The aim is to find the pressure at which the lattice parameter a of SnO (Cmce) reaches 4.4840 Å, within 0.0006 Å. Calculations with HSE06+D3 in VASP are used to answer this. Only the settings 0, 2, 4 and 6 GPa were available for the runs.

The first run, at 0 GPa, gives 4.4971 Å.

At this point the result is too high. It is known that pressure usually shortens the lattice parameters. This points the search toward 2 GPa, where the value is 4.4966 Å.

The result moved toward the target without reaching it, and we continue to 4 GPa, which yields 4.4920 Å.

From the last two runs, a linear estimate puts the target at about 7.5 GPa. The closest setting available is 6 GPa, and there the result is 4.4844 Å.

This meets the target of 4.4840 Å within the tolerance, so the search stops after four runs.